PBEsol calculations in VASP are used to find the pressure that gives MgTiO3 (R-3) a Debye temperature of 749 K. A result within 1 K counts as a match. Runs are available only at 0, 2.5, 5 and 7.5 GPa.

At 7.5 GPa, the first result is 756 K. The search began at the end of the range. That first value was too high. So the remaining settings all lie on one side. Next comes 2.5 GPa, which gives 741 K. A linear estimate from the last two runs puts the target near 5.2 GPa. The run is made at 5 GPa, the closest available setting. The result is 749 K. That is within the allowed distance from 749 K. The search is complete.

The table below lists every run in chronological order.

| pressure (GPa) | elastic Debye temperature (K) |
|---|---|
| 7.5 | 756 |
| 2.5 | 741 |
| 5 | 749 |